## Searching crystals that contain oxygen for a target density

Here the question is which of 13 crystals that contain oxygen gives a density of 2.44 g/cm³. A deviation of 0.10 g/cm³ is allowed. The density is calculated candidate by candidate, using r2SCAN in VASP 6.6.1.

For each candidate, the mean atomic mass is known in advance. It is shown below.

\begin{tabular}{lr}
\hline
candidate & mean atomic mass (u) \\
\hline
GaInCu2O4 (P2/m) & 46.95 \\
Sc2TiSbO6 (R3) & 35.55 \\
Ti2SnPb3O9 (P4/mmm) & 65.34 \\
BaNaZrBiO6 (P4\_2/mmc) & 55.65 \\
Sc2InCuO4 (P-6m2) & 41.53 \\
GeSnO3 (Amm2) & 47.87 \\
MgO (rock salt) & 20.15 \\
Sr2Ca2As2O (I4/mmm) & 60.18 \\
AlPO4 (P6\_422) & 20.33 \\
Sr2OF2 (Cmmm) & 45.85 \\
BaCrO3 (cubic perovskite) & 47.46 \\
Ba2TaAsO6 (Fm-3m) & 62.65 \\
NaTi2O4 (Pnma) & 26.10 \\
\hline
\end{tabular}

For crystals that contain oxygen, earlier results link two properties. When the mean atomic mass is higher, the density is mostly higher. The search follows this trend. The first candidate is Sr2Ca2As2O. Its density comes out at 3.87 g/cm³. The result is above the target. A crystal with a lower mean atomic mass is needed. BaCrO3 has a mean atomic mass of 47.46 u, and it gives 6.54 g/cm³. Against the rule of thumb, BaCrO3 moved the result away from the target. The mean atomic mass is not the only factor. The search continues. Since the value exceeds the target, the next candidate has a lower mean atomic mass. This is AlPO4 (20.33 u), which yields 2.38 g/cm³. That is close enough to 2.44 g/cm³. So this crystal is the answer. It took three runs.